**Matching a target ionisation energy within a set of films with (111) faces**

The question is which of 10 films with (111) faces reaches an ionisation energy of 5.971 eV within 0.090 eV. Calculations with PBEsol in GPAW address one candidate at a time.

Earlier calculations give the following values of band gap for the candidates.

```
candidate      crystal structure                     film  band gap (eV)
CaICl(111)                     –    8 Å, I at the surface          4.215
SnF2(111)               fluorite                   10.0 Å          2.928
Cs2HfCl6(111)              Fm-3m                    6.0 Å          4.258
Cs2TiCl6(111)              Fm-3m                   11.8 Å          2.315
CaBrCl(111)                    –   8 Å, Br at the surface          4.872
Mg3BeSi2(111)                  –  15 Å, Be at the surface          0.222
CaClF(111)                     –    8 Å, F at the surface          4.746
Na4Ag2S3(111)                  –  11 Å, Ag at the surface          0.686
Rb2TiCl6(111)              Fm-3m                   17.1 Å          2.168
Cu2O(111)                  Pn-3m                    7.4 Å          0.595
```

For films with (111) faces, earlier results indicate that band gaps and ionisation energies mostly rise together. Candidates are chosen accordingly.

The first candidate is Cu2O(111), with an ionisation energy of 4.910 eV. Below target. SnF2(111), whose band gap is larger at 2.928 eV, gives 5.658 eV. From a straight line through the last two points, the target corresponds to a band gap of about 3.904 eV. CaICl(111), at 4.215 eV, comes nearest among those left and yields 7.108 eV. The search ended without a match. The results so far and the search rule place the wanted band gap between 2.928 eV and 4.215 eV. No untried candidate falls in that range. The closest result was for SnF2(111), at 5.658 eV.